This memo tracks a search on MoN (NiAs type). The strain along [0001] under uniaxial stress is varied until the volume per atom is 10.08 Å³ within 0.01 Å³. All runs use PET-MAD-S 1.6 in UPET 0.3.1. Results can be obtained only for -2.4, -1.2, 0, +1.2 and +2.4 %.

We begin at 0 % and get 10.00 Å³. Current result: too low. From physics, stretching a crystal usually gives it more volume. So the search moves to +2.4 %. Result: 10.08 Å³. That meets the target of 10.08 Å³ within the tolerance. No further runs are needed.